**Tuning the melting point of Ir (fcc) by pressure**

At what pressure does Ir (fcc) have a melting point of 2990.5 K, within 30.0 K? r2SCAN runs in VASP 6.6.1 are used to find out. Melting was simulated with a machine-learned potential, and the result corrected to r2SCAN. The available settings are 0, 5, 10 and 15 GPa, and nothing in between can be run.

Run one: 0 GPa, giving 2362.1 K. Already at an end of the range, the first run gave a value that is too low. That leaves settings on one side only. Next is 5 GPa, which gives 2561.1 K. A straight line through the last two runs reaches the target near 15.8 GPa. The nearest available setting is 15 GPa, which gives 3000.8 K. Here the search ends, since the result is within the tolerance.